We are looking among 8 films that contain lanthanum for one with an ionisation energy of 4.178 eV, to within 0.100 eV. Each candidate is calculated separately with WC in SIESTA. Before these calculations, all structures had been relaxed with PBE.

From earlier calculations we already know the band gap of every candidate. Here they are:

| candidate | crystal structure | film | band gap (eV) |
|---|---|---|---|
| LaYO3(11-20) | P3m1 | 3.8 Å | 3.39 |
| La2YSc3In3N9(010) | – | 7 Å, La at the surface | 1.10 |
| LaAlO3(100) | I4/mcm | 10.8 Å | 3.68 |
| LaNbSi2O8(100) | I-4m2 | 10.4 Å | 2.32 |
| La2LuYO6(11-20) | P3m1 | 3.8 Å | 3.14 |
| LaSi(010) | Pnma | 4.0 Å | 0.22 |
| LaClO(100) | P4/nmm | 10.3 Å | 4.09 |
| LaCuO2(10-10) | R-3m | 6.7 Å | 0.41 |

A useful guide for films that contain lanthanum: in earlier results, a larger band gap mostly came with a higher ionisation energy. We choose candidates with this in mind. First up is LaClO(100), with a result of 5.564 eV. Above target, so we go to La2LuYO6(11-20), whose band gap is smaller at 3.14 eV. Result: 4.152 eV. This is close enough to the target of 4.178 eV, and the search ends with this crystal after two runs.